We want the strain along [0001] under uniaxial stress at which KNbO3 (R3m) has a maximum zone-centre phonon frequency without LO shift of 572 cm⁻¹, to within 1 cm⁻¹. The runs use PBEsol in VASP 6.6.1. The available settings are -0.5, 0, +0.5 and +1 %. There are no runs at any other setting.

At 0 %, the result is 567 cm⁻¹. That is too low, and one run does not tell us which way to go. So a second run at +0.5 %: it gives 572 cm⁻¹. That is within the tolerance, so the search stops here.